# How the pressure sets the change in volume per atom of TiIr3 (Cu3Au type)

The question here is at which pressure the change in volume per atom of TiIr3 (Cu3Au type) comes to -2.42 %, to within 0.09 %. Calculations with TPSS in VASP are used to find it. Keep in mind that runs are possible at 2, 4, 6 and 8 GPa and at no other settings.

We begin at 6 GPa, which gives -1.81 %. Since the result is too high and one run does not show which way to move, a second run follows at 4 GPa. It yields -1.23 %.

By a linear estimate through the last two runs, the target lies near 8.1 GPa. The run at 8 GPa, the nearest available setting, gives -2.38 %. This is within the tolerance, so the search ends here.